Task: find the biaxial strain in the (100) plane at which Mg2AgSn2 (I4_1/amd) has a volume per atom of 23.413 Å³, within 0.020 Å³. The runs use PBEsol in VASP. We can run the calculation at 0, +0.75, +1.5 and +2.25 % only.

Start at 0 %. The result is 23.080 Å³. So far the value is too low. Since stretching a crystal usually gives it more volume, we move to +1.5 %. The result is 23.424 Å³. This meets the target 23.413 Å³. No further runs are needed.